The aim here is to find the biaxial strain in the (100) plane at which the density of LaNiBN (P4/nmm) comes to 7.279 g/cm³, within 0.020 g/cm³. Each step is a PET-MAD-S 1.6 calculation run in UPET. Since calculations could be done at -1.5, 0, +1.5 and +3 % only, the question must be answered among these values.

We begin at 0 % and obtain 7.167 g/cm³. -1.5 % is the next choice: the value is too low, and stretching a crystal usually lowers its density. It yields 7.270 g/cm³. We have thus reached 7.279 g/cm³ within the tolerance, and the search finishes here.